Selecting one of the crystals that contain chromium by its maximum atomic spin moment

Calculations with LDA in CP2K 2026.2 search 12 crystals that contain chromium for a maximum atomic spin moment of 2.34 μB, within 0.10 μB. One candidate is calculated at a time. The mean nearest-neighbour distance of every candidate is known from earlier calculations. It is listed in the following table.

<table>
<tr><th>candidate</th><th>structure</th><th>mean nearest-neighbour distance (Å)</th></tr>
<tr><td>Cr4S3Br4O</td><td>Pmm2</td><td>2.306</td></tr>
<tr><td>CrO2</td><td>P4_2/mnm</td><td>1.863</td></tr>
<tr><td>CrSb</td><td>NiAs type</td><td>2.676</td></tr>
<tr><td>CrNiB8</td><td>C2/m</td><td>1.772</td></tr>
<tr><td>CrAgTeSe</td><td>R3m</td><td>2.607</td></tr>
<tr><td>TiCrO3</td><td>R3c</td><td>1.943</td></tr>
<tr><td>Cr2PIBr2</td><td>Pmm2</td><td>2.455</td></tr>
<tr><td>CrS2</td><td>Fd-3m</td><td>2.300</td></tr>
<tr><td>MnCrB8</td><td>C2/m</td><td>1.768</td></tr>
<tr><td>Cr2AlCuSe6</td><td>R3</td><td>2.461</td></tr>
<tr><td>K4CrCuS4</td><td>I222</td><td>2.607</td></tr>
<tr><td>CrCuTe2</td><td>P-4m2</td><td>2.546</td></tr>
</table>

Among crystals that contain chromium, a larger mean nearest-neighbour distance mostly goes with a larger maximum atomic spin moment, according to earlier results. The search made use of this. The first candidate is CrCuTe2. Its maximum atomic spin moment is 3.53 μB. This exceeds the target. CrS2 is chosen next, since its mean nearest-neighbour distance of 2.300 Å is smaller. The result is 2.37 μB. This crystal is therefore the one sought.